# Searching crystals of two elements for a target minimum direct gap

Below, 14 crystals of two elements are examined one at a time until one has a minimum direct gap within 0.1 eV of 1.1 eV. Each minimum direct gap is calculated with PW91 in FLEUR. Before these calculations, all structures had been relaxed with r2SCAN.

For all candidates the mean atomic mass is already known. It is listed here.

\begin{tabular}{lrr}
\hline
candidate & structure & mean atomic mass (u) \\
\hline
CdS & wurtzite & 72.23 \\
TiO2 & fluorite & 26.62 \\
ZnS & P6\_3mc & 48.72 \\
ZnS & zinc blende & 48.72 \\
GeTe & R3m & 100.11 \\
PbS & rock salt & 119.63 \\
ZnS & wurtzite & 48.72 \\
CeO2 & fluorite & 57.37 \\
PtS & P4\_2/mmc & 113.57 \\
ZnS & NiAs type & 48.72 \\
Cu2O & Pn-3m & 47.70 \\
MgF2 & rutile & 20.77 \\
BeSe & P4\_2/mnm & 43.99 \\
ZrO2 & fluorite & 41.07 \\
\hline
\end{tabular}

Among crystals of two elements, a higher mean atomic mass has mostly gone with a smaller minimum direct gap in earlier results. We use this to pick the next candidate.

1. For the first candidate, CeO2, the minimum direct gap comes out as 2.0 eV.
2. The result lies above the target, so the search moves to a higher mean atomic mass. CdS, at 72.23 u, gives 1.1 eV.

This crystal meets the target of 1.1 eV, and the search stops after two runs.